### A crystal with a given lattice parameter c among crystals of space group C222

Which of 11 crystals of space group C222 has a lattice parameter c of 5.30 Å, within 0.03 Å? The lattice parameter c is calculated with PW91 in SIESTA, one candidate at a time.

The following table gives the known mean atomic mass for every candidate.

```
candidate  mean atomic mass (u)
Ti3SiO8                   24.97
Zr2HfTiO8                 44.73
TiSi3O8                   21.68
GeC2O6                    21.41
ZrSi2O6                   27.04
TiGe2O6                   32.12
Si2CO6                    18.24
Si2GeO6                   24.98
TiC2O6                    18.65
TiSi2O6                   22.23
Si2SnO6                   30.10
```

For crystals of space group C222, earlier results link mean atomic mass and lattice parameter c: where the mean atomic mass is higher, the lattice parameter c is mostly larger. This trend guides the choice. The calculation for TiGe2O6, the first candidate, gives 6.12 Å. The value exceeds the target. A crystal with a lower mean atomic mass is next, TiC2O6 with 18.65 u, and it gives 5.42 Å. The result is too high. With a lower mean atomic mass of 18.24 u, Si2CO6 is next and gives 5.29 Å. The match is within the tolerance, so the search over crystals is complete.